A search among crystals of space group Imm2 for a given bulk modulus

Which of 15 crystals of space group Imm2 reaches a bulk modulus of 59 GPa, within 5 GPa? Each candidate is calculated in turn with PBEsol in VASP.

The table below lists the mean nearest-neighbour distance of every candidate, taken from earlier calculations.

| candidate | mean nearest-neighbour distance (Å) |
|---|---|
| ZnCd2Te3 | 2.691 |
| Al4BSb5 | 2.516 |
| Al2GaSbAs2 | 2.487 |
| In2Te3 | 2.775 |
| In3SbAs2 | 2.665 |
| TaMoC2 | 2.186 |
| Ga3AsPN | 2.208 |
| Ga2InAs2P | 2.448 |
| SiGe2 | 2.405 |
| Hg5TeSe2S2 | 2.629 |
| Na3P2NO6 | 1.682 |
| Si5Sn | 2.384 |
| BaSc2TiO6 | 1.981 |
| Ga3SbAs2 | 2.480 |
| Al3SbAs2 | 2.492 |

Among crystals of space group Imm2, a larger mean nearest-neighbour distance has mostly come with a lower bulk modulus in earlier results, which guides the selection. The first candidate is ZnCd2Te3, with a bulk modulus of 44 GPa. This result is too low, so a crystal with a smaller mean nearest-neighbour distance is taken next: Hg5TeSe2S2, with a mean nearest-neighbour distance of 2.629 Å. It gives 52 GPa. Since the result is too low, Al3SbAs2 is taken next, with its smaller mean nearest-neighbour distance of 2.492 Å. It gives 65 GPa. A straight line through the two latest results suggests a mean nearest-neighbour distance near 2.555 Å. The remaining crystal closest to it is Al4BSb5 (2.516 Å), with a result of 59 GPa. This crystal matches the target, and the search ends here.